**Tuning the band gap of Sr2ZrTiO6 (Amm2) by pressure**

For Sr2ZrTiO6 (Amm2), the pressure is adjusted until the band gap comes to 2.62 eV, within 0.01 eV. The band gap is calculated with PBEsol in Quantum ESPRESSO. Runs are available only at 0, 2, 4, 6 and 8 GPa.

Run one is at 0 GPa and gives 2.78 eV. The starting setting was the most extreme one available. Its value exceeded the target. Settings on the far side do not exist, so the search moved the other way. With 4 GPa, the value is 2.66 eV. From a straight line through the last two runs, the target lies at about 5.3 GPa. At 6 GPa, the nearest setting, the result is 2.60 eV. No available setting reaches 2.62 eV within the tolerance. The bracketing neighbours are 4 GPa and 6 GPa. The closest result is 2.60 eV, from 6 GPa. A straight line through both results crosses the target at roughly 5.3 GPa.